This page records a search for the share of Ti replaced by Zr that brings the lattice parameter c of TiOs (CsCl type) to 5.544 Å (tolerance 0.020 Å), using PBEsol as implemented in ABINIT. Calculations are available only at 0, 33.3, 66.7 and 100 %.

The value obtained at 0 %, the starting point, is 5.306 Å.

With the first run at the outermost setting and its value too low, only settings on the opposite side are left to consider. The next run, at 33.3 %, gives 5.437 Å.

The last two runs, joined by a straight line, point to approximately 60 %. At 66.7 %, the closest available setting, the value is 5.539 Å.

The result is within the tolerance, so no further runs are needed. The search required three runs in total.